# Choosing the biaxial strain in the (0001) plane for a desired volume per atom in AlGaAsN (P3m1)

Using PET-MAD-S 1.6 as run in UPET 0.3.1, calculations are performed for AlGaAsN (P3m1) at several values of the biaxial strain in the (0001) plane until its volume per atom lies within 0.040 Å³ of 16.032 Å³. The calculations are possible at the settings -3, -2, -1 and 0 % and at no others.

Starting at 0 %, the calculation returns 16.499 Å³. Stretching a crystal usually gives it more volume, as is known from physics. With the current value too high, this fixes the side on which the next setting lies, and −1 % was therefore run. Its result was 16.251 Å³. By a linear estimate from the two most recent runs, the target lies at about −1.9 %. The calculation at the nearest available setting, −2 %, gives 16.011 Å³. With this result the target of 16.032 Å³ is met within the tolerance, and the search ends.